Biaxial strain in the (001) plane as a means of setting the volume per atom of Cu3AsS4 (Pmn2_1)

At which biaxial strain in the (001) plane does the volume per atom of Cu3AsS4 (Pmn2_1) come to 18.59 Å³, within 0.03 Å³? This question is addressed by PBE calculations performed with GPAW 26.7.0. The search is restricted to the discrete settings -1, -0.5, 0, +0.5 and +1 %.

The search begins at +1 %, where the value is 19.12 Å³. The result to date is too high. It is established that stretching a crystal usually gives it more volume, so the search continues with +0.5 %, for which a value of 18.98 Å³ is obtained. The last two runs, joined by a straight line, indicate a setting of about −0.89 %. The nearest available choice is −1 %, returning 18.57 Å³. As this matches 18.59 Å³ within the tolerance, the procedure is complete after three runs.